One by one, 14 crystals of space group P6_3/mmc are calculated with MACE-MPA-0+D3(BJ) in MACE, with the goal of finding a formation energy of -2.7406 eV/atom within 0.0900 eV/atom.

As a starting point, the following table gives the volume per atom of each candidate, taken from earlier calculations.

```json
[
  {"candidate": "BaH2", "volume per atom (Å³)": 16.58},
  {"candidate": "AgCl", "volume per atom (Å³)": 25.16},
  {"candidate": "InTe", "volume per atom (Å³)": 35.30},
  {"candidate": "GaInO3", "volume per atom (Å³)": 11.80},
  {"candidate": "Na2CO3", "volume per atom (Å³)": 12.49},
  {"candidate": "ScHO2", "volume per atom (Å³)": 10.03},
  {"candidate": "KLiS2", "volume per atom (Å³)": 22.06},
  {"candidate": "KLiO2", "volume per atom (Å³)": 13.23},
  {"candidate": "KLiSe2", "volume per atom (Å³)": 25.22},
  {"candidate": "Cs3AgO", "volume per atom (Å³)": 37.83},
  {"candidate": "ScN", "volume per atom (Å³)": 13.07},
  {"candidate": "InSe", "volume per atom (Å³)": 30.35},
  {"candidate": "WSe2", "volume per atom (Å³)": 20.60},
  {"candidate": "ScGaO3", "volume per atom (Å³)": 11.16}
]
```

The choice of candidates is guided by earlier results for crystals of space group P6_3/mmc, in which a larger volume per atom usually came with a higher formation energy.

1. Starting with KLiO2, we obtain a formation energy of -1.1380 eV/atom.
2. This is too high, so a crystal with a smaller volume per atom is chosen next: ScHO2, with a volume per atom of 10.03 Å³. It gives -2.7882 eV/atom.

That crystal meets the target within the tolerance, so the search concludes here, having taken two runs.